This entry searches 9 crystals of three elements for one whose formation energy is -0.6054 eV/atom to within 0.0500 eV/atom. Candidates are calculated one after another with PBE, using the unnamed code. Earlier calculations have already provided the mean nearest-neighbour distance of every candidate, summarised in the table that follows.

| candidate | structure | mean nearest-neighbour distance (Å) |
|---|---|---|
| AlIn3Sb4 | Cm | 2.783 |
| Ti5SnAs6 | C2/m | 2.606 |
| Sc4GaN5 | I4/mmm | 2.198 |
| VSnS4 | Imma | 2.424 |
| Y5Si3H | P6_3/mcm | 2.812 |
| CaTiN2 | P-6m2 | 2.188 |
| Al7Co4Cu3 | P3m1 | 2.472 |
| ZrHfN2 | Pmmn | 2.276 |
| BiSbSe3 | Pnma | 2.731 |

Earlier results for crystals of three elements show that those with a larger mean nearest-neighbour distance mostly have a higher formation energy, and this guides the choice of candidates. The crystal CaTiN2 comes first, and its formation energy turns out to be -0.8686 eV/atom. That is too low, so a crystal with a larger mean nearest-neighbour distance is chosen next: ZrHfN2, whose mean nearest-neighbour distance is 2.276 Å. It gives -1.6627 eV/atom. Contrary to the rule of thumb, ZrHfN2 took the result further from the target, which shows that the mean nearest-neighbour distance does not decide the matter alone. The search goes on. As the result is too low, the search moves to a larger mean nearest-neighbour distance and takes BiSbSe3 (2.731 Å), which comes out at -0.3123 eV/atom. By a linear estimate from the last two results, the target corresponds to a mean nearest-neighbour distance near 2.632 Å. The closest remaining candidate is Ti5SnAs6 (2.606 Å), which yields -0.6370 eV/atom. This result lies within the tolerance, and the crystal is the one sought.